To locate the strain along [0001] under uniaxial stress giving a transverse strain of 0.22 % (within 0.02 %) for HfTi3AlN3 (P-3m1), a series of LDA calculations was run in GPAW. The grid of settings comprised -1, -0.5, +0.5 and +1 % only.

A first calculation was made at +0.5 % and gave -0.11 %.

The value obtained so far was too low. Since a crystal that is stretched in one direction usually shrinks across it, the next run used -1 %, which gave 0.22 %.

The value was within the tolerance, and the search was complete after two runs.